The question is simple: for which biaxial strain in the (0001) plane does the density of WTeSe (P-6m2) come to 9.682 g/cm³, within a margin of 0.020 g/cm³? Calculations with PBE+D3(BJ) in VASP 6.6.1 supply the answer. Any answer has to come from a short list, since runs are available at 0, +1, +2 and +3 % and nowhere in between.

At +2 %, the starting point, the result is 9.534 g/cm³. Because stretching a crystal usually lowers its density, a value that is too low points towards 0 %. Running that setting yields 9.839 g/cm³.

On a straight line through the last two points, the target falls at about +1.0 %. The closest setting we can use is +1 %, and it yields 9.684 g/cm³. That is within the tolerance, so the search stops here.